We ask at which biaxial strain in the (110) plane the volume per atom of GaRu (CsCl type) reaches 13.72 Å³, within 0.02 Å³, and answer this with PBEsol calculations in GPAW. Runs are available at -1, 0, +1 and +2 % and at no other settings.

The first run, at 0 %, gives 13.41 Å³. The value so far is too low. Since stretching a crystal usually gives it more volume, the next run moved to +2 %, which gave 13.73 Å³. This is within the tolerance of the target value, so the search ends here after two runs.